## Picking one of the crystals that contain arsenic by its minimum direct gap

In this example we search among 10 crystals that contain arsenic. The goal is a minimum direct gap of 1.22 eV, within 0.08 eV. We run HSE06@PBE calculations in GPAW 26.7.0, one candidate after another. Before these calculations, the structures were relaxed. The method used for that step was PBEsol.

The table below lists the mean atomic mass of every candidate. These values are already known.

| candidate | structure | mean atomic mass (u) |
|---|---|---|
| AlIn2AsP2 | Imm2 | 65.58 |
| CsHgAs3O6 | R3 | 59.48 |
| Al5GaSb3As3 | Pm | 66.22 |
| B3SbAsP | P3m1 | 43.35 |
| Al3InAs4 | Amm2 | 61.93 |
| SrAs2O6 | P-31m | 37.05 |
| In2AsP | F-43m | 83.88 |
| NaMgAs | P4/nmm | 40.74 |
| Al4SbAs3 | P-43m | 56.81 |
| Al5Ga2InSb2As6 | Pm | 67.64 |

We can use earlier results for crystals that contain arsenic. In these, a higher mean atomic mass usually comes with a smaller minimum direct gap. So the mean atomic mass helps us choose. The search starts at CsHgAs3O6. There the minimum direct gap is 3.07 eV. The target is lower than this. We move to a crystal with a higher mean atomic mass. That is In2AsP, at 83.88 u. The result is 0.80 eV. The target is higher than this. We move to a crystal with a lower mean atomic mass. That is Al5GaSb3As3, at 66.22 u. The result is 1.19 eV. This crystal fits. The search is over.